**Which of the films that contain oxygen has the wanted electron affinity**

The target was an electron affinity of 1.2 eV, within 0.1 eV, and the candidates were 10 films that contain oxygen. I calculated them one at a time with HSE06@PBE in GPAW. The geometries came from an earlier relaxation with PBE.

For each candidate, the band gap from earlier calculations is shown in the table.

\begin{tabular}{lrrr}
\hline
candidate & crystal structure & film & band gap (eV) \\
\hline
Li2ZrO3(010) & C2/c & 4.5 Å & 3.6 \\
MgZnCdO3(11-20) & P3m1 & 8.4 Å & 2.6 \\
SrSnO3(001) & Pnma & 8.7 Å & 2.6 \\
SnO2(100) & rutile & 14.5 Å & 2.7 \\
CaHfO2F2(11-20) & R3m & 7.4 Å & 5.7 \\
ZrGeO4(100) & I-4m2 & 7.7 Å & 4.3 \\
ZrSO(001) & P2\_13 & 8.6 Å & 3.3 \\
BaCO3(11-20) & R3m & 8.1 Å & 5.4 \\
InHO2(100) & Pmn2\_1 & 16.7 Å & 3.1 \\
KBrO3(11-20) & R3m & 12.1 Å & 5.7 \\
\hline
\end{tabular}

For films that contain oxygen, a larger band gap had mostly gone with a smaller electron affinity in earlier results. I chose candidates with that in mind.

My first pick was MgZnCdO3(11-20), with a result of 4.2 eV. Since the value was too high, I went for ZrGeO4(100), with a larger band gap of 4.3 eV. It came out at 3.6 eV. That was too high, so I took a crystal with a larger band gap next: CaHfO2F2(11-20), with a band gap of 5.7 eV. It gave 1.2 eV. That matched the target of 1.2 eV within the tolerance, which made this crystal the answer.